Picking a crystal with a given density of states near the Fermi level from crystals of space group Fmm2 that contain nitrogen

Goal: among 8 crystals of space group Fmm2 that contain nitrogen, find one whose density of states near the Fermi level is 0.15 states/eV per atom, allowing 0.01 states/eV per atom either way. We run PBE in Quantum ESPRESSO for one candidate at a time.

Here are the candidates with their known mean atomic mass:

| candidate | mean atomic mass (u) |
|---|---|
| Ta2W2C3N | 97.45 |
| Ba2Ru2N3F3 | 57.58 |
| Ru2Pb2N3F3 | 71.56 |
| Al3GaAs2N2 | 41.07 |
| Ba2Ir2N3F3 | 75.81 |
| Ti2W2C3N | 64.18 |
| Nb2W2C3N | 75.44 |
| Sr2Ru2N3F3 | 47.64 |

In earlier results for crystals of space group Fmm2 that contain nitrogen, the crystals with a higher density of states near the Fermi level were mostly the ones with a higher mean atomic mass, so we use the mean atomic mass to guide the search. The first candidate, Ba2Ir2N3F3, gives 0.38 states/eV per atom. The result is above the target, so we move to a lower mean atomic mass and try Ba2Ru2N3F3, at 57.58 u. It gives 0.18 states/eV per atom. To bring the value down, we choose a crystal with a lower mean atomic mass, namely Sr2Ru2N3F3 (47.64 u). The result is 0.19 states/eV per atom. The result for Sr2Ru2N3F3 went the wrong way, so the mean atomic mass alone does not decide it. We continue with the search. To bring the value down, we choose a crystal with a lower mean atomic mass, namely Al3GaAs2N2 (41.07 u). The result is 0.15 states/eV per atom. This is close enough to the target of 0.15 states/eV per atom, so the search ends with this crystal after four runs.